Which biaxial strain in the (0001) plane yields a volume per atom of 9.767 Å³ (within 0.020 Å³) for MgZnO2 (R-3m)? We answer with CHGNet 0.3.0 calculations in the chgnet package. Only -2, -1, 0, +1 and +2 % are available as settings for the runs.

At 0 %, the first calculation yields 9.884 Å³.

We know that stretching a crystal usually gives it more volume. With the current value too high, this points to -2 %, which yields 9.646 Å³.

The linear estimate from the last two runs points to about -1.0 %. We run at -1 %, the closest available setting, and obtain 9.766 Å³.

The result meets the target 9.767 Å³ within the tolerance, and we stop here after three runs.

Here are all the runs from the steps above, listed in the order in which they run.

```json
[
  {"strain (%)": 0, "volume per atom (Å³)": 9.884},
  {"strain (%)": -2, "volume per atom (Å³)": 9.646},
  {"strain (%)": -1, "volume per atom (Å³)": 9.766}
]
```